Among 12 crystals of space group Cmmm, the workflow searches for one with a minimum direct gap of 5.41 eV within 0.10 eV. The minimum direct gap is obtained from HSE06@PBE calculations in GPAW 26.7.0, one candidate at a time. Before these calculations, the structures had been relaxed with a different method, r2SCAN.

The candidates are listed below together with their mean atomic mass, which does not need to be calculated.

| candidate | mean atomic mass (u) |
|---|---|
| SnSiO4 | 35.13 |
| Sr2Br2O | 70.21 |
| SnBrCl | 78.02 |
| SrZr2PbO6 | 57.33 |
| ZrSiGe2O8 | 32.71 |
| Y3NbO7 | 42.87 |
| Mg6Te5Se | 71.90 |
| LuNbO4 | 55.31 |
| Sr3ZrSn2O9 | 49.03 |
| Sr2Cl2O | 52.43 |
| Bi4TeSeO4 | 110.65 |
| HfSn2Pb3O9 | 78.77 |

For crystals of space group Cmmm, earlier results indicate that the minimum direct gap is mostly smaller where the mean atomic mass is higher. The search uses this to decide which candidate to try.

For the first candidate, HfSn2Pb3O9, the calculation gives 3.82 eV. Since the value is too low, a candidate with a lower mean atomic mass is chosen next. This is Sr2Cl2O, whose mean atomic mass is 52.43 u, and its result is 5.44 eV. That meets the target of 5.41 eV within the tolerance, and the search stops after two runs.